Calculations with PBE in Quantum ESPRESSO 7.5 were used to find the thickness of a film with (101) faces at which BaSrH4 (P4/mmm) has an ionisation energy of 4.05 eV, within 0.02 eV. The accessible settings are restricted to 3.5, 7.1, 10.6 and 14.1 Å.

At 3.5 Å, the first calculation gave 4.39 eV. The search began at an extreme setting. That run gave a value above the target. All remaining candidates therefore lie on one side. The next run, at 7.1 Å, gives 4.21 eV. The direction was right, but the step too small. We therefore continued to 10.6 Å and obtained 4.08 eV. The last run approached the target but did not reach it. The next run, further along at 14.1 Å, yielded 4.04 eV. This meets the tolerance. In total, the search required four runs.